Exercise: at which biaxial strain in the (001) plane does the mean nearest-neighbour distance of GaNi2Sb (Pmn2_1) reach 2.445 Å, within 0.002 Å? We answer this with PBEsol calculations in GPAW 26.7.0. Consider only 0, +1.2, +2.4 and +3.6 %, since runs at any other setting are not possible here.

We begin at +3.6 % and obtain 2.459 Å. The current result is too high. It is known that stretching a crystal usually moves its atoms apart. The search therefore moves to +2.4 %, which gives 2.445 Å. This lies within the tolerance, and the search ends.